The minimum direct gap of B6PN5 (P-62m) should come to 0.9 eV, within 0.1 eV. I searched for the pressure that does this, using rev-vdW-DF2 in VASP. We can only run it at 0, 1.5, 3, 4.5 and 6 GPa.

The first run, at 3 GPa, gave 0.7 eV. That was below the target, and one run can't show the direction. A second run at 6 GPa gave 0.5 eV. A straight line through the two latest results hits the target near 0.0 GPa. The nearest setting is 0 GPa, and there the result was 1.1 eV. A linear estimate from the last two runs puts the target near 2.0 GPa. I used 1.5 GPa, the closest setting available. The result was 0.9 eV. This lies within the tolerance of the target. The search took four runs.